The aim is to find the biaxial strain in the (001) plane at which the minimum direct gap of Si2GeC (I-42d) reaches 0.560 eV, within 0.020 eV. Calculations with LDA in CP2K 2026.2 are used to answer this. At settings other than -1, 0, +1 and +2 %, no runs could be done.

The first run, at 0 %, gives 0.484 eV. Too low so far, and with only one run the direction is not known. A second run at +1 % gives 0.324 eV. This moved away from the target, so we go to the other side, to -1 %, which gives 0.548 eV. This is within the tolerance, so the search ended after three runs.